# Matching a target elastic constant C11 within crystals that contain indium

Goal: one of 11 crystals that contain indium with an elastic constant C11 of 48.6 GPa, within 10.0 GPa. Candidates are calculated singly with LDA in VASP. The table gives the mean nearest-neighbour distance of each candidate, taken from earlier calculations.

```
candidate  structure  mean nearest-neighbour distance (Å)
ScZnInO4         R3m                                 2.01
InP             R-3m                                 2.37
InAgAuPd       F-43m                                 2.78
ScIn3O6           R3                                 2.09
Ga2InN3         P3m1                                 1.97
In3As2P        I-4m2                                 2.58
YScInN3         P3m1                                 2.29
TiInN2        P4/mmm                                 2.19
In3AsP2        I-4m2                                 2.55
Li2MgIn      Heusler                                 2.83
InBi3N4        Pm-3m                                 2.48
```

Earlier results for crystals that contain indium show that those with a larger mean nearest-neighbour distance mostly have a smaller value of elastic constant C11. I use this to choose the next candidate. I start with In3As2P, which gives 109.1 GPa. Above the target. A crystal with a larger mean nearest-neighbour distance comes next, InAgAuPd with 2.78 Å, giving 152.2 GPa. The rule of thumb fails for InAgAuPd: its result is further from the target. So the mean nearest-neighbour distance does not settle it, and I keep searching. Since the result is too high, the next candidate has a larger mean nearest-neighbour distance. Li2MgIn (2.83 Å) gives 49.8 GPa. The result lies within the tolerance, so this crystal is the one sought.